The lattice parameter a of ZnCdO2 (P-4m2) should come to 3.41 Å, within 0.01 Å. I searched for the share of Cd replaced by Mg that does this, using PBE in GPAW. The calculations can only be done at 0, 33.3, 66.7 and 100 %, so those are the values to pick from.

At 66.7 %, the result was 3.34 Å.

That is too low. One run doesn't tell which way to go, so I ran a second one at 33.3 %. It gave 3.38 Å.

A straight line through the last two runs reaches the target at about 8 %. The nearest available setting is 0 %. It gave 3.41 Å.

This lies within the tolerance of the target. The search took three runs.